This search covers 10 crystals of space group C2/m. The target is a minimum direct gap of 2.86 eV, within 0.10 eV, calculated with PBE0 in VASP 6.6.1 for one candidate at a time. The structures used were those relaxed previously with PBEsol, a separate method.

The mean atomic mass is already known for each candidate and is listed below.

```
candidate,mean atomic mass (u)
Sc3BiN4,49.98
YSc2InN4,43.71
ZrSi3O8,25.29
Na6LiAuS4,39.17
YSc2GaN4,38.07
Cd2As2O7,44.24
TiO2,26.62
VInO4,38.29
YScAl2N4,30.48
Mg2As2O7,28.22
```

The choice is guided by earlier results for crystals of space group C2/m: in these, a higher mean atomic mass mostly accompanies a smaller minimum direct gap.

The first candidate is Mg2As2O7, whose minimum direct gap comes out as 5.89 eV. Since the result is too high, Sc3BiN4 is chosen next for its higher mean atomic mass of 49.98 u. The result is 2.82 eV. With the target at 2.86 eV, this result is close enough, and the search concludes with this crystal.